## Screening crystals of space group P4/nmm for a target density of states near the Fermi level

We searched among 12 crystals of space group P4/nmm for one with a density of states near the Fermi level of 0.51 states/eV per atom, within 0.03 states/eV per atom, calculating the density of states near the Fermi level with LDA in FLEUR for one candidate at a time. The structures entering the calculations were taken from an earlier relaxation with PBE+D3(BJ).

For all candidates, the mean atomic mass is available in advance and is summarized below.

```
candidate  mean atomic mass (u)
CuS                       47.80
InBi                     161.90
NiSe                      68.83
SnO                       67.35
CuSe                      71.26
Sb2Te                    123.71
Sb2Se                    107.50
FeS                       43.95
NiS                       45.38
SiSnTe                    91.46
In2BiF                   114.40
MnS                       43.50
```

The choice of candidates was guided by earlier results for crystals of space group P4/nmm, in which a higher mean atomic mass mostly goes together with a lower density of states near the Fermi level.

1. The first candidate, NiSe, gives a density of states near the Fermi level of 1.04 states/eV per atom.
2. As the value lies above the target, the search continued with Sb2Te, which has a higher mean atomic mass of 123.71 u and gives 0.52 states/eV per atom.

This candidate is accordingly the crystal in question, which brought the search to an end.